# Choice of biaxial strain in the (001) plane for a required density in Nb4N3 (I4/mmm)

We need the biaxial strain in the (001) plane that brings the density of Nb4N3 (I4/mmm) to 8.88 g/cm³, within 0.02 g/cm³. Runs are made with LDA in GPAW 26.7.0. Results can be obtained only for -2.4, -1.6, -0.8 and 0 %.

Run 1 at 0 % gives 8.64 g/cm³. It is known that stretching a crystal usually lowers its density. The value is too low, so −0.8 % is the next setting. It gives 8.76 g/cm³. A linear estimate puts the target near −1.60 %. The run at −1.6 %, the nearest available, gives 8.87 g/cm³. That meets the target of 8.88 g/cm³ within the tolerance. No further runs are needed.

The table gives every run described above, in order of execution.

| strain (%) | density (g/cm³) |
|---|---|
| 0 | 8.64 |
| −0.8 | 8.76 |
| −1.6 | 8.87 |